I want the density of HfB2 (P6/mmm) to come to 11.51 g/cm³, within 0.01 g/cm³, and I search for the strain along [0001] under uniaxial stress that achieves this with LDA calculations in GPAW. You can choose among -1.6, -0.8, 0, +0.8 and +1.6 %, since these are the settings at which runs can be done.

My first run, at -1.6 %, gives 11.74 g/cm³. The value so far is too high. Since stretching a crystal usually lowers its density, I know which side to search on, and I try -0.8 % next. It gives 11.68 g/cm³. Drawing a straight line through the last two results, I expect the target near +1.47 %. I run the closest available setting, +1.6 %, and get 11.51 g/cm³. This meets the target of 11.51 g/cm³ within the tolerance, and the search stops.